We look for the strain along [1-100] under uniaxial stress at which Zn3CdSe3S (R3m) has a transverse strain of −0.7 % (to within 0.1 %), using LDA in VASP 6.6.1. Runs can be performed at -2, -1, +1 and +2 %, but not at any intermediate setting.

Our first run is at +1 % and gives −0.3 %. The value we have is too high, and a crystal that is stretched in one direction usually shrinks across it. This places the next run at +2 %, which returns −0.6 %. That result meets the target of −0.7 % within the tolerance, and we stop after two runs.